Problem: at which biaxial strain in the (001) plane does the band gap of Na3ClO (Pm-3m) reach 2.60 eV, within 0.01 eV? Calculations with r2SCAN in GPAW answer this. The setting must be one of 0, +0.5, +1 and +1.5 %, as no other runs are possible.

The first run, at 0 %, gives 2.70 eV. Result of the first run: too high, at an extreme setting. That leaves the settings on one side only. Next: +1 %, which gives 2.63 eV. Drawing a straight line through the last two results puts the target at about +1.43 %, so +1.5 % is run next and gives 2.60 eV. The search therefore ends here, after three runs, with a result close enough to 2.60 eV.